## Tuning the mean nearest-neighbour distance of Si5Ge6Pb (P3m1) by strain along [0001] under uniaxial stress

For Si5Ge6Pb (P3m1), the strain along [0001] under uniaxial stress is sought at which the mean nearest-neighbour distance comes to 2.4186 Å, with a tolerance of 0.0020 Å. Each run uses AM05 as implemented in VASP. The available runs are restricted to the settings -2, -1, 0, +1 and +2 %.

A first calculation at +2 % gives 2.4475 Å.
It is known that stretching a crystal usually moves its atoms apart. With the present value too high, the appropriate next setting is 0 %, and it gives 2.4293 Å.
From the last two runs, a linear estimate puts the target at approximately -1.2 %. The next run is therefore at -1 %, the nearest setting available, and gives 2.4197 Å.
This lies within the tolerance, and the search is complete after three runs.